It is asked at which share of Os replaced by Be the density of Ti2MnOs (Heusler) reaches 7.52 g/cm³, within 0.20 g/cm³. The question is answered by calculations with PBE in the unnamed plane-wave code. The settings open to calculation are restricted to 0, 25, 50, 75 and 100 %.

A value of 5.08 g/cm³ results from the first run, at 100 %.

A value that is too low was obtained in the first run, which used the end point of the range of settings. The remaining settings all lie on one side of it, and 50 % is taken next. It gives 7.62 g/cm³.

This is within the tolerance, and the search ends.